Calculations with PET-OMat-S in UPET, made for one candidate at a time, are used to identify which of 12 crystals of space group Cm has a Debye temperature of 485 K, within 10 K. Known from earlier calculations, the volume per atom of the candidates is as follows.

| candidate | volume per atom (Å³) |
|---|---|
| Si9GeSn2 | 22.93 |
| ZnBeTeS | 21.15 |
| Ge6SnTe6Se | 28.51 |
| Bi2Sb2Te3Se3 | 33.49 |
| Ga5InSb3P3 | 26.14 |
| AlGa2SbAs2 | 25.69 |
| NbVW2Si5 | 14.20 |
| Al4AsP3 | 21.50 |
| ZnCdHg4S6 | 25.57 |
| AlIn4SbAs5P | 28.79 |
| Ni3Sn2BiSb | 19.07 |
| Zr2Ti3MoN6 | 10.60 |

For crystals of space group Cm, earlier results indicate that the Debye temperature is mostly lower where the volume per atom is larger. This trend guides the choice. The first candidate is Si9GeSn2, with a calculated Debye temperature of 429 K. The value is below the target. Moving to a smaller volume per atom, the search turns to ZnBeTeS (21.15 Å³), which gives 336 K. Against expectation from the volume per atom, the value for ZnBeTeS lies further from the target. Other factors evidently play a part, and the search continues. Because the last result is too low, NbVW2Si5 is chosen next for its smaller volume per atom, 14.20 Å³. It yields 491 K. With this value inside the tolerance, the search is complete after three runs.